The aim is to find, among 13 crystals that contain rubidium, one with a formation energy of -1.85 eV/atom to within 0.08 eV/atom. Each candidate is calculated in turn with PBE+U in VASP 6.6.1.

Known values of the volume per atom, from earlier calculations, are as follows:

| candidate | volume per atom (Å³) |
|---|---|
| Rb2Na4Mn2O5 (P4_2/mnm) | 18.0 |
| RbGdCdSe3 (Cmcm) | 31.9 |
| Rb2Mn2Ag4O5 (P2_1/c) | 17.7 |
| Rb3Ti7FeO17 (Cm) | 13.5 |
| RbZrFeF7 (Cmcm) | 15.5 |
| Rb2MgFeF6 (R-3m) | 15.6 |
| Rb3VMn2O8 (P-3m1) | 16.2 |
| RbFeSn3O8 (Cm) | 14.0 |
| RbCa2V3O10 (P4/mmm) | 12.8 |
| Rb3GdCl6 (Fm-3m) | 38.8 |
| RbNiAsO4 (R-3) | 16.0 |
| Rb2K2Ni3O6 (C2/m) | 17.7 |
| RbNa2Ni2F7 (I4/mmm) | 13.7 |

Among crystals that contain rubidium, a larger volume per atom has mostly gone with a higher formation energy in earlier results, and the search uses this as a guide.

The first result, for Rb2Na4Mn2O5, is -1.54 eV/atom.

The result exceeds the target. We move to a smaller volume per atom and take RbZrFeF7 (15.5 Å³), which yields -3.50 eV/atom.

Since the value is below the target, we turn to Rb2Mn2Ag4O5, with a larger volume per atom of 17.7 Å³. It returns -1.03 eV/atom.

To bring the value down, the next candidate has a smaller volume per atom. This is Rb2MgFeF6 at 15.6 Å³, giving -3.15 eV/atom.

A linear estimate from the last two results gives a volume per atom of about 16.9 Å³. The closest remaining candidate is Rb3VMn2O8, at 16.2 Å³, which yields -1.83 eV/atom.

This crystal falls within the tolerance and is therefore the match. The search took five runs.